## Adjustment of biaxial strain in the (001) plane for a prescribed mean nearest-neighbour distance of NbO2 (I4_1/amd)

For NbO2 (I4_1/amd), the biaxial strain in the (001) plane is to be found at which the mean nearest-neighbour distance equals 2.006 Å to within 0.002 Å. The question is answered by calculations with r2SCAN, using VASP. No settings other than -1.5, -1, -0.5 and 0 % were considered in the calculations.

The first run, at -1.5 %, gives 1.977 Å. The next run used -1 %, which gave 1.987 Å. This setting was chosen on the side indicated by physics, since stretching a crystal usually moves its atoms apart and the preceding value was too low. A linear estimate through the last two results gives about -0.05 %. The closest available setting, 0 %, is used next and yields 2.007 Å. This value lies within the tolerance, so the search was concluded after three runs.